The target is an electron affinity of 4.2 eV within 0.1 eV. Candidates are 11 films with (110) faces that contain hydrogen, calculated successively with PBE in GPAW. Each candidate's band gap, taken from earlier calculations, is listed in the table.

```
candidate      crystal structure                             film  band gap (eV)
Rb2KScH6(110)              Fm-3m                           13.0 Å           2.72
LiH(110)               rock salt                            5.7 Å           3.34
Sn2H(110)                      –  9 Å, H-capped, H at the surface           0.34
Li5H2I3(110)                   –           11 Å, H at the surface           2.71
NaH(110)               rock salt                            3.4 Å           2.86
Na4H3F(110)               P4/mmm                            7.2 Å           3.49
KBH4(110)                  F-43m                            9.5 Å           5.29
GeSnH(110)                     –  9 Å, H-capped, H at the surface           0.57
InHO2(110)                Pmn2_1                           13.6 Å           1.39
RbNaHI(110)                 P4mm                           12.3 Å           3.14
K2SiHF5(110)                   –           12 Å, H at the surface           4.74
```

Earlier results show that films with (110) faces that contain hydrogen with a larger band gap mostly have a smaller electron affinity. The selection follows this trend. The calculation begins with Rb2KScH6(110) and yields 1.9 eV. To raise the result, the next candidate has a smaller band gap: Sn2H(110) at 0.34 eV, yielding 4.3 eV. The search stops here: this is the crystal sought.